Which share of Ba replaced by Sr gives BaPb (Cmcm) a mean nearest-neighbour distance of 3.3776 Å, to within 0.0050 Å? We find out by calculating with PBE in CP2K. Here the calculations cover 0, 25, 50, 75 and 100 % and no other settings.

We start at 0 % and get 3.4509 Å. Starting at an end of the range, we get a value that is too high. That leaves one direction to search in. 25 % comes next and gives 3.4177 Å. We take a linear estimate through the last two runs: about 55 %. The nearest available setting, 50 %, gives 3.3871 Å.

The value moves toward the target without reaching it. We step further to 100 % and get 3.3424 Å. The results at 50 % and 100 % lie on either side of the target, so we pick 75 % in between and get 3.3627 Å. The target of 3.3776 Å falls between the results for 50 % and 75 %, two neighbouring settings, but neither result lands within the tolerance. The closer one is 50 %, at 3.3871 Å. If we draw a straight line between the two results, it reaches 3.3776 Å at about 60 %.

This table collects the runs described above, in the order we did them.

```
share replaced (%)  mean nearest-neighbour distance (Å)
0                                                3.4509
25                                               3.4177
50                                               3.3871
100                                              3.3424
75                                               3.3627
```